At which biaxial strain in the (001) plane does the volume per atom of MgGeO3 (C2/m) reach 9.80 Å³, within 0.03 Å³? You answer this with PBEsol calculations in VASP. Only the settings -3, -1.5, 0, +1.5 and +3 % are available for runs.

At 0 %, the first calculation yields 10.14 Å³. So far the result is too high. We know that stretching a crystal usually gives it more volume. This tells us which side to search, and the next run uses -1.5 %, which gives 9.97 Å³. From a linear estimate, the target lies at about -3.0 %. You run the nearest setting, -3 %, which gives 9.80 Å³. With this result the search is complete.